**Step by step: choosing the pressure for a wanted lattice parameter a in ScRu (CsCl type)**

Our goal was a lattice parameter a of 3.12 Å, within 0.01 Å, for ScRu (CsCl type). The question was which pressure gave this, and we found out by calculation with MACE-MPA-0 in MACE 0.3.16. We could only run calculations at 0, 4, 8, 12 and 16 GPa, so we limited the search to these settings.

As a starting point we chose 0 GPa. The result was 3.22 Å. We were too high at this stage. Since pressure usually shortens the lattice parameters, we moved to 4 GPa, on the side that should correct this. That run gave 3.19 Å.

The last two runs defined a straight line, which met the target at about 13.3 GPa. We chose 12 GPa as the nearest setting, and it gave 3.14 Å. A straight line through the last two runs reached the target at about 15.2 GPa. The nearest setting available was 16 GPa, which gave 3.12 Å. That was close enough, and the search ended here.

To review the procedure, the table below shows every run in the order in which it was performed.

```
pressure (GPa)  a (Å)
0                3.22
4                3.19
12               3.14
16               3.12
```